We sought the biaxial strain in the (001) plane at which the band gap of Si2GeO6 (C2) reaches 6.677 eV to within 0.004 eV, using HSE06@PBE calculations in GPAW. All calculations were carried out on structures relaxed beforehand with PBEsol. Runs are available at -4.5, -3, -1.5 and 0 % and at no other settings.

The search started at −1.5 %, where the value obtained was 6.727 eV. With the value too high and only one run available, the direction was uncertain, so a second calculation was carried out at −3 %. It gave 6.758 eV. A linear estimate based on the last two runs places the target near +0.9 %. We therefore calculated at 0 %, the closest available setting, and obtained 6.676 eV. With this value inside the tolerance, the search was concluded.